Exercise: search 14 crystals of space group C2 for a formation energy of -0.520 eV/atom. The tolerance is 0.100 eV/atom. We calculate one candidate at a time with PBEsol in VASP 6.6.1. For each candidate, the volume per atom is known from earlier work. We list them here.

| candidate | volume per atom (Å³) |
|---|---|
| YHf2InO7 | 15.4 |
| Zn4Ge2SnPbAs8 | 24.1 |
| LuScSi2O7 | 11.9 |
| Na3Al2AgB2S8 | 18.8 |
| V4Si7Ge | 12.7 |
| K4ZrHfF12 | 14.2 |
| SnC2O6 | 9.9 |
| CdGe2SnO7 | 13.0 |
| Ti2Ta2NbVSi12 | 13.9 |
| Lu4SO5 | 15.0 |
| MgHg2Se3 | 24.3 |
| Mg2CdHg3Te6 | 34.1 |
| Cd2Ge2AsP3 | 22.8 |
| Hf3Si3P8 | 19.3 |

For crystals of space group C2, earlier results link the volume per atom to the formation energy. A larger volume per atom mostly comes with a higher formation energy. The search follows this trend. We start with SnC2O6. The calculation gives -1.162 eV/atom. That value is too low. A larger volume per atom should help, so we try V4Si7Ge (12.7 Å³). The result is -0.514 eV/atom. The tolerance is met. We have found the crystal after two runs.